**Screening films with (110) faces by their electron affinity**

Here is our question. Which of 9 films with (110) faces has an electron affinity of 2.687 eV, within 0.100 eV? We calculate the electron affinity for one candidate at a time, using PBEsol in GPAW. Keep in mind how the structures were prepared. They were relaxed earlier with r2SCAN. Before we start, let us look at what is known. Earlier calculations provide the band gap of each candidate. The table lists them.

| candidate | crystal structure | film | band gap (eV) |
|---|---|---|---|
| Na2Se(110) | antifluorite | 19.3 Å | 1.9 |
| HfSnO4(110) | I4_1md | 9.6 Å | 2.3 |
| SrMgSe2(110) | P4/mmm | 5.9 Å | 1.4 |
| LiSi2N3(110) | Cmc2_1 | 9.2 Å | 3.6 |
| NaI(110) | rock salt | 11.3 Å | 3.1 |
| Ba2YNbO6(110) | Fm-3m | 12.0 Å | 2.6 |
| Rb2SiF6(110) | Fm-3m | 12.2 Å | 6.7 |
| ZnSnSb2(110) | I-42d | 4.4 Å | 0.6 |
| GaAs(110) | zinc blende | 10.2 Å | 0.8 |

Here is a useful pattern from earlier results. Among films with (110) faces, the electron affinity is mostly smaller when the band gap is larger. This guides the search.

We start with NaI(110). The calculation gives 2.530 eV. This result is too low. So we pick a crystal with a smaller band gap. We choose Ba2YNbO6(110), whose band gap is 2.6 eV. It gives 2.676 eV. This crystal is the one we wanted. The search ends after two runs.